Sought here is a crystal among 10 crystals of space group P3m1 with a maximum zone-centre phonon frequency without LO shift of 655.7 cm⁻¹, within 20.0 cm⁻¹. Values come from PBEsol in the unnamed code, one candidate at a time.

Earlier calculations give the mean nearest-neighbour distance of each candidate:

```
candidate	mean nearest-neighbour distance (Å)
HfTaCN	2.2513
TaNb2CN2	2.2135
AlB5As2P4	1.9613
Si7GeC8	1.8911
NbVB	2.1460
Ge2Pb3C	2.5145
YScInN3	2.3047
InAuPdSb	2.7449
Si3Ge5	2.3997
AlNiRh	2.4642
```

The choice is guided by earlier results for crystals of space group P3m1: where the mean nearest-neighbour distance is larger, the maximum zone-centre phonon frequency without LO shift is mostly lower. With Si3Ge5 as the starting point, the result is 472.7 cm⁻¹. Too low. Turning to a smaller mean nearest-neighbour distance, the next candidate is TaNb2CN2 (2.2135 Å), which gives 684.5 cm⁻¹. Linear estimate: a mean nearest-neighbour distance near 2.2388 Å. The closest remaining candidate is HfTaCN at 2.2513 Å, which yields 659.8 cm⁻¹. This crystal is the one sought, matching 655.7 cm⁻¹. The search ends after three runs.